## Minimum direct gap across crystals of space group Cm: a screening study

The question is which of 13 crystals of space group Cm has a minimum direct gap of 2.77 eV, within 0.10 eV. The minimum direct gap is calculated for one candidate at a time with r2SCAN in VASP.

Known in advance, the mean atomic mass of the candidates is shown below.

```
candidate	mean atomic mass (u)
Ga3InAs2P2	66.97
CaMgMo2N6	34.03
GaIn4As5	90.36
CuCNO	26.39
Ga6As5P	68.66
NaZrTiBiO6	46.71
Cd4Te3S	108.06
Y3Sc2BN6	37.62
AlGaIn2Sb4	101.67
Al8AsP7	31.72
MgZn4O5	36.58
Ba4Y2ScSbSe10	93.53
K3TaNb2O9	41.87
```

In earlier results for crystals of space group Cm, the minimum direct gap is mostly smaller where the mean atomic mass is higher. This is used to choose the next candidate. A first calculation, for Ga3InAs2P2, yields a minimum direct gap of 1.15 eV. The value lies below the target, so the search turns to a lower mean atomic mass and takes CuCNO, at 26.39 u. This gives 2.81 eV. Its value matches the target of 2.77 eV within the tolerance, so the search ends here.